Which of the crystals of three elements has the mean nearest-neighbour distance we want

The question is which of 14 crystals of three elements reaches a mean nearest-neighbour distance of 2.3281 Å, give or take 0.0300 Å. Each candidate gets its own PBEsol calculation in VASP 6.6.1. We start from the mean atomic mass of each candidate, which is already known:

| candidate | mean atomic mass (u) |
|---|---|
| CdCuS2 (P3m1) | 60 |
| TaNO (P2_1/c) | 70 |
| YBO3 (cubic perovskite) | 30 |
| TiRhSb (half-Heusler) | 91 |
| Ga5SbAs6 (P31m) | 77 |
| Zn3HgSe4 (Cm) | 89 |
| CuPtO2 (Pmna) | 73 |
| Sc2Al3Pd3 (P-4m2) | 61 |
| AlSbN2 (Pmc2_1) | 44 |
| NaCoO2 (Pmmn) | 28 |
| V6FeAu (Pm-3) | 70 |
| RbNbO3 (R3m) | 45 |
| GaIn5N6 (P3m1) | 61 |
| Rb3KBr4 (Pm-3m) | 77 |

Looking at earlier results for crystals of three elements, we see that a higher mean atomic mass usually comes with a larger mean nearest-neighbour distance. That tells us where to look.

We begin with NaCoO2 and get a mean nearest-neighbour distance of 1.9543 Å. Too low. Next is AlSbN2, whose mean atomic mass is higher at 44 u, and it gives 1.9114 Å. So AlSbN2 took us further from the target, even though mean atomic mass said otherwise. Mean atomic mass is only a rough guide, and the search continues. Since the result is below the target, we pick Sc2Al3Pd3 with its higher mean atomic mass of 61 u. That gives 2.7692 Å. The linear estimate from the last two results says mean atomic mass should be about 52 u. We take RbNbO3, with 45 u, the closest left, and get 2.0732 Å. Since the result is below the target, we pick CdCuS2 with its higher mean atomic mass of 60 u. That gives 2.3366 Å. So this is the crystal we were looking for.